This section determines which pressure brings the density of NbPtSe4 (P2/m) to 8.4 g/cm³ within 0.1 g/cm³, using PBE+D3(BJ) in GPAW. Calculations are available only at 0, 2, 4 and 6 GPa.

At 0 GPa, the starting point, the value is 7.9 g/cm³. So far the value is too low. It is known that pressure raises the density. The next run accordingly used 2 GPa and obtained 8.2 g/cm³.

A straight line through the previous two results crosses the target at about 3.3 GPa. Taking the nearest available setting, 4 GPa, yields 8.4 g/cm³. This lies within the tolerance, and the search ends after three runs.